Using PBEsol in the unnamed plane-wave code, I search for the pressure that gives ScAlN2 (P3m1) a lattice parameter c of 5.118 Å, with a tolerance of 0.040 Å. Runs are possible at 0, 5, 10, 15 and 20 GPa, and at no settings outside this list.

The run at 15 GPa comes first and gives 4.232 Å. So far the result has been too low. Pressure usually shortens the lattice parameters, which is why I chose 10 GPa for the next run. The result was 4.262 Å.

That moved toward the target without reaching it. I continue in the same direction to 5 GPa and get 4.972 Å. Moving the same way again, I run at 0 GPa, since the last step did not go far enough. The result is 5.100 Å. The value is within the tolerance, which completes the search in four runs.

Below is the full list of runs described above, from first to last.

```
pressure (GPa)  c (Å)
15              4.232
10              4.262
5               4.972
0               5.100
```